Finding the strain along [1-100] under uniaxial stress at which Al7In2Ni6 (R3) reaches a target transverse strain

Finding the strain along [1-100] under uniaxial stress at which the transverse strain of Al7In2Ni6 (R3) is -0.6 %, within 0.1 %, took several PBE calculations in the unnamed plane-wave code, which I describe below. I should add that I can only run the calculations at -2.4, -1.2, +1.2 and +2.4 % and at nothing in between.

To begin with I tried -1.2 %, which gave 0.3 %. The value so far was too high, and since a crystal that is stretched in one direction usually shrinks across it, the next setting had to lie on the side that corrects this. I chose +1.2 %, which gave -0.3 %. On a straight line through the previous two points the target falls at about +2.4 %. Taking the nearest setting, +2.4 %, gave -0.6 %. Since this lies within the tolerance, the search was complete after three runs.

Below is the full list of those runs, kept in the order in which they were made.

| strain (%) | transverse strain (%) |
|---|---|
| -1.2 | 0.3 |
| 1.2 | -0.3 |
| 2.4 | -0.6 |